### Searching among crystals of space group P3m1 for a wanted bulk modulus

Here we search 13 crystals of space group P3m1 for one with a bulk modulus of 79 GPa, with a tolerance of 8 GPa. Each step is a PET-OMat-S calculation in UPET for a single candidate.

Before we start, it helps to look at the mean nearest-neighbour distance of each candidate, which is known from earlier calculations.

```
candidate	mean nearest-neighbour distance (Å)
TiAlCu	2.68
In8P3N5	2.29
ScAlIn2As4	2.60
TaNbCr2C2	2.05
Co2RhRu	2.52
Zr3HfNb2N6	2.26
GaAlAs2	2.48
HgPbTeSe	2.85
Mg6Cd2Se3S5	2.51
AlCu7Ag8	2.67
Li3Mg5	3.07
BaSrPt2AsP	2.75
AlCoCu2	2.50
```

Earlier results for crystals of space group P3m1 show that those with a larger mean nearest-neighbour distance mostly have a lower bulk modulus. We can use this to guide our choice.

We start with Zr3HfNb2N6. The calculation gives 252 GPa. Too high. The next candidate should have a larger mean nearest-neighbour distance, so we take HgPbTeSe, at 2.85 Å, and get 30 GPa. A linear estimate from the last two results suggests a mean nearest-neighbour distance of about 2.72 Å. Among the crystals still left, BaSrPt2AsP is nearest, at 2.75 Å. Its result is 74 GPa. This crystal matches the target closely enough, and the search is complete.